A target surface energy among films with (10-10) faces

Among 10 films with (10-10) faces, the task is to identify a crystal whose surface energy equals 2.9 J/m² within 0.1 J/m². Each candidate in turn is calculated with PET-MAD-S 1.6 in UPET.

Earlier calculations provide the mean nearest-neighbour distance of each candidate, and the table below summarises them.

```
candidate        crystal structure    film  mean nearest-neighbour distance (Å)
ZnHgSe2(10-10)              P6_3mc   3.6 Å                                 2.43
AuSn(10-10)              NiAs type  11.5 Å                                 2.81
ZrAlN2(10-10)                P-3m1   7.8 Å                                 2.06
NiCuSb2(10-10)               P-3m1   3.5 Å                                 2.53
Ti2NbCN2(10-10)              P-3m1  10.6 Å                                 2.05
CuPt(10-10)                   R-3m   4.7 Å                                 2.51
Mg5Pb(10-10)                 P-62m   4.8 Å                                 3.10
Sc2AlN3(10-10)               P-3m1   8.1 Å                                 2.00
ZrTi(10-10)                  P-3m1   5.3 Å                                 2.78
Ti2NbAl3(10-10)              P-3m1   3.9 Å                                 2.68
```

Among films with (10-10) faces, earlier results show that those with a larger mean nearest-neighbour distance mostly have a lower surface energy. This trend guided the choice of candidates. For Mg5Pb(10-10), the first candidate, the surface energy is 0.8 J/m². With the result too low, CuPt(10-10) is chosen next for its smaller mean nearest-neighbour distance of 2.51 Å. It gives 2.1 J/m². A linear estimate from the two most recent results places the target near a mean nearest-neighbour distance of 2.15 Å. Among the crystals left, ZrAlN2(10-10), with 2.06 Å, is closest and yields 2.1 J/m². The value falls short of the target, and the search therefore moves to a smaller mean nearest-neighbour distance. For Sc2AlN3(10-10), with a mean nearest-neighbour distance of 2.00 Å, the result is 3.5 J/m². As this is above the target, the next candidate is Ti2NbCN2(10-10), whose mean nearest-neighbour distance of 2.05 Å is larger. Its calculation yields 2.9 J/m². Since this lies within the tolerance, the crystal in question is the one sought, and the search stops after five runs.